# Adjustment of the density of WSnO5 (Amm2) through the biaxial strain in the (010) plane

For WSnO5 (Amm2), the biaxial strain in the (010) plane is sought at which a density of 6.656 g/cm³ is obtained, with a tolerance of 0.020 g/cm³. All runs were carried out with PBEsol in VASP 6.6.1. The set of settings for which runs are possible is limited to -2, -1, 0, +1 and +2 %.

The initial run is performed at 0 % and gives 6.463 g/cm³. The last value was found to be too low. This points to the side of -1 %, because stretching a crystal usually lowers its density, and a value of 6.555 g/cm³ was obtained with that setting.

The straight line through the two latest values crosses the target at roughly -2.1 %. Accordingly, -2 % is chosen as the nearest available setting, and 6.646 g/cm³ is obtained. The result therefore agrees with the target of 6.656 g/cm³ within the tolerance, so no further runs were made. In total, three runs were required.